Here is the question. At which pressure does the lattice parameter a of WTeS (P-6m2) reach 3.250 Å, within 0.003 Å? We answer it with PBE+D3(BJ) calculations in GPAW. Nothing between the listed points is computed. The available settings are 0, 1.5, 3 and 6 GPa.

Start with 3 GPa. The value comes out at 3.276 Å. The value came out too high. What we know is that pressure usually shortens the lattice parameters. So 6 GPa is the sensible next step. It gives 3.248 Å. That result falls inside the tolerance. The search ends here, with two runs in total.